Using GPAW at the HSE06@PBE level, we looked for a crystal among 10 films with (110) faces whose electron affinity is 3.535 eV, within 0.100 eV, one calculation at a time. The crystal structures had been relaxed beforehand with PBE. For each candidate, the band gap from earlier calculations is as follows:

| candidate | crystal structure | film | band gap (eV) |
|---|---|---|---|
| HgTe(110) | – | 7 Å, Te at the surface | 1.3 |
| Li2BrCl(110) | P4/mmm | 21.4 Å | 6.5 |
| NaC(110) | I4_1/acd | 9.6 Å | 4.6 |
| LiZnN(110) | half-Heusler | 10.4 Å | 1.5 |
| AlP(110) | zinc blende | 13.6 Å | 1.8 |
| CsKTe3(110) | Cmc2_1 | 6.9 Å | 1.8 |
| CdTe(110) | zinc blende | 7.0 Å | 2.1 |
| NaS2(110) | I-42d | 6.9 Å | 3.1 |
| Mg2ZnCdO4(110) | P4mm | 6.6 Å | 2.5 |
| B3AsP2(110) | – | 10 Å, As at the surface | 1.3 |

Among earlier results for films with (110) faces, those with a larger band gap mostly have a smaller electron affinity, which guides the choice here.

We began with HgTe(110), which gives 4.056 eV.

The result is above the target, so we moved to CdTe(110), whose band gap is larger at 2.1 eV. It gives 3.615 eV.

That identifies the crystal sought, and no further candidates are needed.